**Screening crystals of space group Pm-3m for a target mean nearest-neighbour distance**

Among 13 crystals of space group Pm-3m, the search looks for one whose mean nearest-neighbour distance comes to 2.71 Å, give or take 0.02 Å, calculating candidates one by one with vdW-DF-C09 in SIESTA.

The following table gives the known mean atomic mass for every candidate.

| candidate | mean atomic mass (u) |
|---|---|
| Sr3SiO | 61.4 |
| Fe4N | 47.5 |
| Ti3NbN4 | 36.6 |
| Ti3NiSi8 | 35.6 |
| Ca3SnN | 50.6 |
| ZnCu3O4 | 40.0 |
| Zn3CuO4 | 40.5 |
| NiRu3Si8 | 48.9 |
| Co3NiSi8 | 38.3 |
| SrB6 | 21.8 |
| Ga4N | 58.6 |
| Sr3VO4 | 47.2 |
| Sc3ZnO | 43.2 |

Past results for crystals of space group Pm-3m suggest that a higher mean atomic mass mostly comes with a larger mean nearest-neighbour distance. The search leans on that tendency when picking candidates.

1. The calculation begins with Co3NiSi8 and returns 2.32 Å.
2. The result falls short, which calls for a crystal with a higher mean atomic mass. The choice falls on Ca3SnN, at 50.6 u, and the calculation gives 2.62 Å.
3. Drawing a straight line through the two latest results suggests a mean atomic mass of roughly 54.3 u. The nearest remaining candidate is Ga4N, at 58.6 u, which yields 2.36 Å.
4. Ga4N breaks the rule of thumb by moving away from the target, so more than the mean atomic mass must be at work. The search continues nonetheless. Being too low, the result points towards a higher mean atomic mass, so Sr3SiO is tried next. Its mean atomic mass is 61.4 u, and it yields 2.70 Å.

This time the result is 2.70 Å, so Sr3SiO meets the target after four runs.